Target: an in-plane stress of 7.9 GPa for NaW7 (P-4m2), within 0.8 GPa. The biaxial strain in the (110) plane is varied. Runs use PBE in VASP. Runs are available only at -3, -1.5, +1.5 and +3 %.

First run: -3 %, giving -9.4 GPa.
The value is too low, and more stretching needs more tensile stress. So -1.5 % comes next. It gives -4.3 GPa.
A straight line through the two latest runs meets the target at about +2.1 %. At +1.5 %, the nearest setting, the run gives 3.8 GPa.
A linear estimate from the last two runs puts the target at about +3.0 %. The next run is at +3 %, the nearest setting. Result: 7.4 GPa.
That is close enough to 7.9 GPa. Search done after four runs.